The aim of this numerical experiment is to find, among 10 crystals of space group P-4m2, one whose minimum direct gap is 2.85 eV within 0.10 eV. The minimum direct gap is calculated with rev-vdW-DF2 in VASP 6.6.1, one candidate at a time.

The starting point is the formation energy of the candidates, taken from earlier calculations and given in the following table.

| candidate | formation energy (eV/atom) |
|---|---|
| MgAu2F12 | −1.3582 |
| Pb2SO | −0.6069 |
| Ca2SO | −2.1490 |
| MgCu2F12 | −1.3223 |
| SiGeO4 | −2.1473 |
| ZrGeO4 | −2.5024 |
| HfGeO4 | −2.5604 |
| ScTaO4 | −3.2848 |
| TiGeO4 | −2.3769 |
| ZrHfO4 | −3.7100 |

Since earlier results for crystals of space group P-4m2 show a smaller minimum direct gap mostly accompanying a higher formation energy, this relation serves as a guide in the search. The first candidate is TiGeO4, for which the minimum direct gap comes out as 1.96 eV. This is too low, so the next candidate should have a lower formation energy. We choose ScTaO4, whose formation energy is −3.2848 eV/atom, and obtain 2.89 eV. The crystal therefore matches the target within the tolerance and is the one the search was looking for.